# Which share of Zn replaced by Be gives ZnSe (zinc blende) the required electronic permittivity

The task is to find the share of Zn replaced by Be at which the electronic permittivity of ZnSe (zinc blende) reaches 6.709, within 0.040. PBEsol calculations in VASP 6.6.1 provide the answer. The available runs cover 25, 50, 75 and 100 % and no settings in between.

We start at 75 % and obtain 6.407.

Too low. Since one point does not fix the direction, a second run at 50 % follows and yields 6.686. The result lies within the tolerance, which ends the search after two runs.